## Lattice parameter c of Zr3TiO8 (P-4m2) as a function of pressure

The aim is to set the pressure so that Zr3TiO8 (P-4m2) reaches a lattice parameter c of 10.088 Å, to within 0.010 Å. Calculations with PET-OMAD-S in UPET are used for this. Runs are only possible at 0, 2.5, 5, 7.5 and 10 GPa.

Run one, at 0 GPa, returns 10.338 Å. The current value is too high. It is known that pressure usually shortens the lattice parameters. This points towards 2.5 GPa, which gives 10.266 Å. We have not gone far enough. The next run is at 7.5 GPa, a step further on. It returns 10.146 Å. A linear estimate from the last two points puts the target near 9.9 GPa. We run at 10 GPa, the closest setting on offer, and get 10.094 Å. This meets the target of 10.088 Å. We stop here.